# On the pressure at which SiC (wurtzite) attains a set lattice parameter a

The pressure is to be found at which SiC (wurtzite) has a lattice parameter a of 3.050 Å, within 0.001 Å. Calculations are done with PBEsol in Quantum ESPRESSO. Runs can be performed at the following settings only: 0, 2, 4 and 6 GPa.

The first run is made at 2 GPa. Result: 3.067 Å. The value so far is too high. Since pressure usually shortens the lattice parameters, 6 GPa was run next. It gave 3.050 Å. The target of 3.050 Å is met within the tolerance. The search is complete after two runs.